**Finding the strain along [001] under uniaxial stress that gives Ga2AsP (P-4m2) the wanted volume per atom**

The question is at which strain along [001] under uniaxial stress the volume per atom of Ga2AsP (P-4m2) reaches 22.544 Å³, within 0.007 Å³. We answer it with PBE calculations in GPAW. The set of possible runs is limited to -0.5, 0, +0.5 and +1 %.

Starting at 0 %, the result is 22.589 Å³. The value so far is too high. We know that stretching a crystal usually gives it more volume, so the next setting should lie on the side that corrects this. That points to -0.5 %, which gives 22.546 Å³. That is within the tolerance, so the search ends here, after two runs.